We have 14 crystals that contain tin. We want one whose minimum direct gap is 0.95 eV, give or take 0.05 eV. The minimum direct gap comes from rVV10 calculations in VASP, one crystal after another.

Earlier calculations give the formation energy of each candidate:

```
candidate	structure	formation energy (eV/atom)
GeSn3O4	Cm	-1.30
Ge6Sn2Te3Se5	Pm	-0.23
SnH22C16Br6N2F2	P-1	-0.38
Sn2SeS	Pmn2_1	-0.53
MgSnO2	P4mm	-1.94
ZnSnO2	P4mm	-1.28
Ge2SnPbSe4	Pm	-0.36
ZrSn3S8	P-3m1	-0.79
PtSn2Se3S3	Cm	-0.40
HfSnSe2S2	P3m1	-0.93
CdSn5S6	Pm	-0.59
SnS	Pnma	-0.61
Sn4TeS7	P3m1	-0.19
PtSn3S8	P-3m1	-0.48
```

Earlier results for crystals that contain tin show that a higher formation energy mostly goes with a smaller minimum direct gap. This guides the choice.

The search begins with Ge6Sn2Te3Se5, which gives 0.58 eV.

The result is below the target. Next: a crystal with a lower formation energy, namely SnS (−0.61 eV/atom). Result: 1.05 eV.

A straight line through the last two results reaches the target at a formation energy near −0.53 eV/atom. The closest candidate still left is Sn2SeS (−0.53 eV/atom), which gives 0.96 eV.

That matches the target. The search stops here.